**Searching crystals that contain silicon for a target effective electron mass**

In this example we search 9 crystals that contain silicon for an effective electron mass of 0.855 mₑ, allowing 0.020 mₑ, and we calculate the effective electron mass of one candidate at a time with r2SCAN+D3(BJ) in VASP.

From earlier calculations we already know the band gap of each candidate, as listed in the following table.

```
candidate  structure  band gap (eV)
Si3GeO8           P3           5.39
SiSeS           P3m1           1.00
Si2SnC3         P3m1           1.00
AlSiPS          P3m1           1.24
Si3GeS8        I-42m           1.62
SiSe2           Ibam           2.06
K2ZnSiH8        P3m1           2.69
SiGeS4          Pccm           2.50
SiGeS4          Pbcm           2.46
```

Within crystals that contain silicon, earlier results show that a larger effective electron mass is mostly found together with a larger band gap, and we let this guide the choice.

The search opens with AlSiPS, whose calculated effective electron mass is 0.520 mₑ. To raise the result, a candidate with a larger band gap is selected: SiGeS4 (Pccm) (2.50 eV), giving 0.843 mₑ. That falls within the tolerance, so the search ends here with this crystal after two runs.